## Finding the pressure that gives LaCeRu4 (F-43m) a wanted change in volume per atom

We want the change in volume per atom of LaCeRu4 (F-43m) to be -6.16 %, within 0.30 %, and vary the pressure to get there. The calculations use MACE-MPA-0 in MACE. The available settings are 4, 8, 12 and 16 GPa. Runs at other values are not possible.

A first calculation at 8 GPa gives -4.38 %. That is higher than wanted, but from one run the direction is unclear. A run at 4 GPa gives -2.35 %.

A straight line through the last two runs reaches the target at about 11.5 GPa. The nearest available setting is 12 GPa, which gives -6.19 %. With this, the target -6.16 % is met within the tolerance. The search is complete.

The table below lists all runs described above, in the order in which they were made.

\begin{tabular}{lr}
\hline
pressure (GPa) & change in volume (\%) \\
\hline
8 & -4.38 \\
4 & -2.35 \\
12 & -6.19 \\
\hline
\end{tabular}